The aim was to find the biaxial strain in the (001) plane that brings the mean nearest-neighbour distance of TaNb2Se6 (C2/m) to 2.568 Å, within a tolerance of 0.001 Å, on the basis of PBE+D3(BJ) calculations carried out in VASP. Runs can be carried out only at -3, -1.5, 0, +1.5 and +3 %, with no intermediate settings.

We began at 0 %, which yields 2.574 Å.

With the current value too high, the choice of the next setting follows from the fact that stretching a crystal usually moves its atoms apart. Accordingly, −3 % is calculated next and yields 2.563 Å.

The linear estimate based on the last two runs is about −1.6 %, and the closest setting that can be used, −1.5 %, gives 2.568 Å.

The value is within the tolerance, which ends the search.